# A search of crystals that contain bismuth by volume per atom

There are 10 crystals that contain bismuth to choose from. The target is a volume per atom of 36.395 Å³, with a tolerance of 0.400 Å³. The candidates are calculated one after another with rVV10 in Quantum ESPRESSO 7.5. For all candidates, the mean atomic mass is already available. The following table lists it.

```
candidate    structure  mean atomic mass (u)
Hg3Bi2S2Cl8       C2/m                  91.2
Bi4Te3            R-3m                 174.1
GeBi4Te7         P-3m1                 150.1
LaBi2ClO4       P4/mmm                  82.0
Bi3As               Cm                 175.5
SnBiSbS4           R3m                  82.5
GeBi3SbS7         P3m1                  87.1
Bi2Te2Se            Cm                 150.4
LiBiBr4           R-3m                  89.3
GeBiSbTe4          R3m                 130.5
```

We use a trend to guide the search. For crystals that contain bismuth, earlier results link a higher mean atomic mass to a larger volume per atom in most cases.

1. The first candidate is Hg3Bi2S2Cl8. Its volume per atom comes out as 27.335 Å³.
2. This is too low. The next choice is Bi2Te2Se, which has a higher mean atomic mass of 150.4 u. Its result is 34.493 Å³.
3. The last two results define a straight line. On this line, the target lies at a mean atomic mass of about 166.1 u. The next candidate is Bi4Te3, with 174.1 u. It gives 36.310 Å³.

This crystal meets the target. No further candidates need to be checked.